## Matching a target bulk modulus within a set of crystals of space group Pm-3m that contain nitrogen

Which of 12 crystals of space group Pm-3m that contain nitrogen has a bulk modulus of 48.57 GPa, within 8.00 GPa? Candidates are calculated one after another with PET-MAD-S 1.6, run in UPET 0.3.1.

Values of volume per atom from earlier calculations are given for each candidate in the table below.

```
candidate	volume per atom (Å³)
Hg3NF3	15.981
Sr3BiN	28.463
LuY3N4	14.399
Zr3InN4	12.331
Nb4C3N	11.285
ScAl3N4	9.141
ZrHf3N4	11.757
ThY3N4	15.414
Sr3SbN	27.761
Y3InN4	14.250
Ca3NF3	15.708
Ga3InN4	10.274
```

Earlier results for crystals of space group Pm-3m that contain nitrogen show that those with a larger volume per atom mostly have a lower bulk modulus. This was used to guide the choice.

For Ca3NF3, taken first, the bulk modulus is 82.23 GPa.

The result is too high, so a crystal with a larger volume per atom is taken next: Sr3SbN, with 27.761 Å³. It gives 50.80 GPa.

This crystal is the one sought, and the search ends.